The task is to find the pressure at which MgF2 (rutile) has a band gap of 6.951 eV, within 0.020 eV. The calculations use PBE in SIESTA. Results can be obtained at 0, 2, 4 and 6 GPa only.

The search starts at 2 GPa. The result is 6.694 eV.

The result lies below the target. The direction is not yet known from a single run. A second run at 6 GPa gives 6.938 eV.

The result is close enough to the target. No further runs are needed.